**Volume per atom of TlCuTe2 (I-42d) as a function of biaxial strain in the (001) plane**

The aim was to find the biaxial strain in the (001) plane for which the volume per atom of TlCuTe2 (I-42d) equals 30.260 Å³ within 0.020 Å³. All runs used PBEsol in the unnamed code. Calculations are available only at the following settings: -1.5, -1, -0.5 and 0 %.

The search started at 0 % with a result of 30.609 Å³. Because stretching a crystal usually gives it more volume, a value that is too high indicates on which side the target lies. The next run was therefore made at -1 % and yielded 30.381 Å³. Drawing a straight line through the two most recent runs gives an estimate of about -1.53 %. The nearest setting available is -1.5 %, which yields 30.261 Å³. With the target of 30.260 Å³ reproduced within the tolerance, the search is complete.